The task is to find the pressure that brings the lattice parameter c of TiWO5 (I4mm) to 8.82 Å, within 0.02 Å, with vdW-DF-cx calculations in SIESTA 5.4.2. Runs could be performed at 0, 1.5, 3 and 6 GPa and at no other settings.

The search starts at 0 GPa, which gives 9.18 Å. The result is too high, and because pressure usually shortens the lattice parameters, the search moves to 3 GPa, where the value is 9.01 Å. By a linear estimate from the last two runs, the target lies at about 6.4 GPa. The nearest setting, 6 GPa, yields 8.83 Å. The result meets the target of 8.82 Å within the tolerance, so the search stops here.